Which of the crystals of space group P-3m1 has the density of states near the Fermi level we are after?

We have 12 crystals of space group P-3m1 and want one whose density of states near the Fermi level is 1.093 states/eV per atom, give or take 0.030 states/eV per atom. The density of states near the Fermi level is calculated with FLEUR MaX-R8.1 at the LDA level, one crystal at a time. Note for beginners: the structures were not relaxed with the same method. That step was done beforehand with rVV10. Before we start, here is the mean atomic mass of each candidate, which is known in advance.

```
candidate  mean atomic mass (u)
ReTeSe                    130.9
InHgB2C2                   60.2
MnGa2S4                    46.1
Ga2CoS4                    46.7
NbSn2S6                    58.1
ReSnSe2S2                  87.8
SnTeSe                    108.4
TaSnSe2S2                  87.0
LiHgB2C2                   42.2
V2Ge2Te5                   98.3
B2PN                       16.7
Ga2CuS4                    47.3
```

We can use earlier results for crystals of space group P-3m1 here: those with a higher mean atomic mass mostly have a higher density of states near the Fermi level, so this guides the choice.

We begin with Ga2CuS4, which gives a density of states near the Fermi level of 0.381 states/eV per atom. Since the value is too low, we look for a higher mean atomic mass. ReTeSe has 130.9 u, and its result is 1.127 states/eV per atom. The result is above the target, so the next candidate should have a lower mean atomic mass. We choose SnTeSe, with 108.4 u, and get 0.550 states/eV per atom. Let us take stock after three runs. The results and the rule we followed both point to mean atomic mass between 108.4 u and 130.9 u for the crystal we are looking for. Unfortunately, no untried candidate lies in that window, and so we stop. For the record, ReTeSe came closest, with 1.127 states/eV per atom.